At what biaxial strain in the (001) plane does KLaSn2O6 (P4/mmm) have a mean nearest-neighbour distance of 2.2051 Å, to within 0.0010 Å? I find out with calculations in VASP, using r2SCAN. Only the settings 0, +0.8, +1.6 and +2.4 % are open to calculation.

The first run, at 0 %, gives 2.1858 Å. I next try +0.8 %, because the current value is too low and stretching a crystal usually moves its atoms apart. The run gives 2.1919 Å. The linear estimate through the last two points is +2.53 %. Taking the nearest available setting, +2.4 %, I obtain 2.2051 Å. This meets the target of 2.2051 Å within the tolerance, so no further run is needed.